The question is which of 15 sheets that contain oxygen reaches an electron affinity of 5.73 eV, within 0.20 eV. Candidates are calculated one after another using PBEsol in GPAW. Geometries come from an earlier relaxation with PBE.

From earlier calculations, band gap for each candidate is as follows.

| candidate | band gap (eV) |
|---|---|
| CuAuO4F2 | 1.15 |
| PbO | 2.48 |
| ZnSnO2 | 2.47 |
| Pb4S3O | 0.95 |
| MgPbO2 | 2.42 |
| MoO3 | 1.84 |
| BrO3 | 0.92 |
| MnPO3 | 1.28 |
| Bi2S2O | 1.01 |
| SnPbO2 | 2.45 |
| CuAuCl2O4 | 0.94 |
| Pb4SO3 | 1.50 |
| CuAuBr2O4 | 0.83 |
| CaSnO2 | 1.91 |
| IO3 | 1.87 |

The choice follows earlier results for sheets that contain oxygen: those with a larger band gap mostly have a smaller electron affinity.

1. A first calculation for CuAuO4F2 gives 5.50 eV.
2. To raise the result, the next crystal has a smaller band gap: Bi2S2O, at 1.01 eV. Its calculation gives 4.08 eV.
3. Contrary to the rule of thumb, Bi2S2O moved away from the target, so the band gap is not all that matters. The search continues. Since the value is too low, BrO3 is tried next for its smaller band gap of 0.92 eV. It gives 7.19 eV.
4. That is too high, so the next candidate should have a larger band gap: Pb4S3O, with 0.95 eV, which gives 3.01 eV.
5. That is below the target, so the next candidate should have a smaller band gap: CuAuCl2O4, whose band gap is 0.94 eV. It gives 5.59 eV.

Found after five runs: this crystal is within the tolerance of the target value.